The aim here is to find the biaxial strain in the (0001) plane that gives LiRuN (P6_3mc) a maximum zone-centre phonon frequency without LO shift of 640 cm⁻¹, within 2 cm⁻¹. All runs use PBEsol, in VASP 6.6.1. Values can be obtained at 0, +0.8, +1.6 and +2.4 %, but not in between.

The first run, at +2.4 %, gives 611 cm⁻¹.

Too low a result at the end of the range leaves only one direction open. The first run gave such a result. The next run therefore uses +0.8 %. It yields 641 cm⁻¹.

The result is close enough to the target. The search took two runs.